Finding the biaxial strain in the (001) plane that gives SrTiO3 (cubic perovskite) its target mean nearest-neighbour distance

This part of the work searches over biaxial strain in the (001) plane for SrTiO3 (cubic perovskite) until its mean nearest-neighbour distance matches 2.119 Å to within 0.001 Å, using r2SCAN calculations in VASP. For now, the set of settings we can run is limited to 0, +1, +2 and +3 %.

First up is the run at +3 %, which gives 2.134 Å. So far the result is too high. Since stretching a crystal usually moves its atoms apart, we moved to +1 % next, and that gave 2.124 Å. From the last two points, a straight line hits the target at roughly 0.0 %. The closest setting on offer is 0 %, with a result of 2.119 Å. We are now within the tolerance of the target, so no further runs are needed. In total the search took three runs.